### Finding the biaxial strain in the (100) plane that gives MgZn7O8 (Cm) a set in-plane stress

Which biaxial strain in the (100) plane gives MgZn7O8 (Cm) an in-plane stress of -2.642 GPa, within 0.300 GPa? Runs with PET-OMAD-S+D3(BJ) in UPET 0.3.1 settle it. The available settings are -1.6, -0.8, +0.8 and +1.6 %, and no others.

Starting point: +0.8 %, giving 1.256 GPa. So far the result is too high, and more stretching needs more tensile stress. The search therefore moves to -0.8 % and obtains -1.311 GPa.

From a straight line through the last two points, the target lies at about -1.63 %. At -1.6 %, the nearest available setting, the run gives -2.571 GPa. The result is close enough to -2.642 GPa, and the search ends here.

All runs described above appear below in the order in which they were carried out.

```
strain (%)  in-plane stress (GPa)
0.8                         1.256
-0.8                       -1.311
-1.6                       -2.571
```